# Finding the pressure that gives Ga5Sb2As2P (R3m) the wanted lattice parameter c

The question is simple to state: what pressure gives Ga5Sb2As2P (R3m) a lattice parameter c of 49.07 Å, to within 0.06 Å? Calculations with PET-OMAD-S in UPET provide the answer. The settings at which I am able to carry out runs are 0, 1.5, 3, 4.5 and 6 GPa.

At 1.5 GPa the calculation gives 50.02 Å. My result is too high at this point. Since pressure usually shortens the lattice parameters, the next setting should be 4.5 GPa. It gives 49.38 Å. A straight line through the last two runs reaches the target at about 6.0 GPa. The nearest setting available is 6 GPa, which gives 49.11 Å. With this I have reached 49.07 Å within the tolerance, after three runs in all.